For Si3Ge3N8 (P-6), the mean nearest-neighbour distance depends on biaxial strain in the (0001) plane. Which value gives 1.7949 Å, within 0.0020 Å? PBE calculations in the unnamed code decide. For this search, the available settings are -2, -1, 0, +1 and +2 %. Values in between cannot be calculated.

Run one is at 0 %. It yields 1.7760 Å.
Here the result is too low. It is known that stretching a crystal usually moves its atoms apart. Following this, we try +2 %. It yields 1.7938 Å.
This is within the tolerance. The search ends.